Identifying, among crystals of two elements, a crystal with a given transverse speed of sound

To find which of 14 crystals of two elements reaches a transverse speed of sound of 2.32 km/s to within 0.06 km/s, candidates were calculated in turn using PET-OMAD-S as implemented in UPET.

The candidates and their mean nearest-neighbour distance, as known from earlier calculations, are set out below.

\begin{tabular}{lrr}
\hline
candidate & structure & mean nearest-neighbour distance (Å) \\
\hline
Ag3Pt & Cu3Au type & 2.83 \\
SrGa2 & P6/mmm & 2.79 \\
NbNi3 & I4/mmm & 2.54 \\
VMo3 & Fm-3m & 2.67 \\
HfSi2 & Cmcm & 2.55 \\
SiGe & R-3m & 2.37 \\
Si3Ge7 & R3m & 2.41 \\
BaZn & R-3m & 3.46 \\
Li3In2 & R-3m & 2.82 \\
YSe & rock salt & 2.84 \\
GeO2 & I-42d & 1.75 \\
Cu2As & P4/nmm & 2.45 \\
Ge2Sn & I4\_1/amd & 2.55 \\
K3Bi & P6\_3/mmc & 3.57 \\
\hline
\end{tabular}

Earlier results for crystals of two elements show that those with a larger mean nearest-neighbour distance mostly have a lower transverse speed of sound, and this trend guided the choice.

The search begins with HfSi2, which gives 3.33 km/s. The result lies above the target, and the search moves to a larger mean nearest-neighbour distance. For BaZn (3.46 Å) the calculation yields 1.71 km/s. Since the value falls short of the target, the next candidate is Ag3Pt, whose mean nearest-neighbour distance is smaller at 2.83 Å. Its result is 1.79 km/s. As the value is below the target, VMo3 is chosen next for its smaller mean nearest-neighbour distance of 2.67 Å, and it gives 2.94 km/s. From the last two results, a linear estimate points to a mean nearest-neighbour distance of about 2.76 Å. Among the crystals not yet calculated, SrGa2 lies nearest, at 2.79 Å, and gives 2.32 km/s. This crystal is therefore the one that was sought, and the search ended there.